# BaSe (rock salt): finding the right share of Se replaced by Te for a target band gap

What share of Se replaced by Te puts the band gap of BaSe (rock salt) at 1.94 eV? Within 0.03 eV is good enough. We try settings one by one with PBE in PySCF 2.15.1. The structures weren't relaxed with the same method. That was done beforehand with PBEsol. We can't pick any setting we like. We can run at 0, 25, 50, 75 and 100 %, and only there.

Let's begin at 75 %. We get 1.49 eV.

That's too low. One run doesn't tell us which way to go. So we try 100 % next. It gives 1.36 eV.

That moved us away from the target. So next is 50 %, on the other side. We get 1.58 eV.

That step went the right way, but not far enough. So we go further, to 0 %. We get 1.96 eV.

That is within the tolerance. We stop here.

For exactly 1.94 eV, interpolation between the runs gives about 2.6 %.